Among 12 crystals that contain gallium, find one with a minimum direct gap of 0.941 eV (tolerance 0.030 eV). Calculations: r2SCAN+D4 in VASP, one candidate per run. The structures were relaxed with r2SCAN+D3(BJ) beforehand. The table gives the mean atomic mass, known beforehand for all candidates.

| candidate | structure | mean atomic mass (u) |
|---|---|---|
| GaInTeSe | R3m | 97.78 |
| Ga8Se7S | Pm | 71.42 |
| Ga2TeSe | P3m1 | 86.50 |
| Ga4In4Se7S | P3m1 | 82.69 |
| GaSe | P-6m2 | 74.35 |
| GaSe | R3m | 74.35 |
| Ga4TeSe3 | P3m1 | 80.43 |
| Ga3In3Te2Se4 | Cm | 93.73 |
| Ga5In3Se6S2 | P3m1 | 76.94 |
| Ga2TeSe | R3m | 86.50 |
| MgGa2SiO6 | P-6m2 | 28.78 |
| GaInSeS | Cm | 73.89 |

The choice uses a trend from earlier results for crystals that contain gallium: where the mean atomic mass is higher, the minimum direct gap is mostly smaller.

Ga2TeSe (R3m) goes first and gives a minimum direct gap of 0.854 eV. Fell short. Next, Ga4In4Se7S, whose mean atomic mass is lower at 82.69 u, gives 0.960 eV. So this one matches 0.941 eV, and the search ends here.